Finding the thickness of a film with (100) faces that gives MgZnO2 (Pmn2_1) a chosen minimum direct gap

We want the thickness of a film with (100) faces that brings the minimum direct gap of MgZnO2 (Pmn2_1) to 2.143 eV. A deviation of up to 0.007 eV is accepted. The runs use PBEsol, in GPAW 26.7.0. Runs are only possible at 4.9, 6.5, 8.2 and 9.8 Å.

The first run is at 4.9 Å. It gives 2.269 eV. The first setting was the outermost one available. Its value was too high. So the remaining choices all lie on one side. We try 6.5 Å next and obtain 2.256 eV. Right direction, too small a step. The next run is at 8.2 Å, further on, and gives 2.180 eV. Closer, but not there yet. Going further, to 9.8 Å, gives 2.139 eV. That lies within the tolerance. The search is complete after four runs.